Problem: find the share of Ga replaced by In for which the mean nearest-neighbour distance of Sc3Al3Ga5BN12 (P31m) equals 1.8924 Å within a tolerance of 0.0030 Å. Calculations use PBEsol in the unnamed plane-wave code. Consider only 0, 40, 60, 80 and 100 %, since runs at any other setting are not possible here.

The run at 60 % returns 1.9037 Å.

Since the value is too high and one run does not fix the direction, a second point is taken at 40 %. It gives 1.8939 Å. This lies within the tolerance, and the search ends.